To establish the share of Zn replaced by Hg at which the mean nearest-neighbour distance of Zn2TeS (P3m1) equaled 2.55 Å to within 0.01 Å, a series of PBEsol calculations was run in SIESTA. Only the settings 0, 25, 50, 75 and 100 % were available for the calculations.

A first calculation was performed at 50 % and yielded 2.47 Å. With the value below the target and only one run available, the direction was unknown. A second run at 100 % gave 2.62 Å.

A straight line through the last two runs reached the target at about 77 %. The nearest available setting, 75 %, gave 2.55 Å. This met the target of 2.55 Å within the tolerance, completing the search after three runs.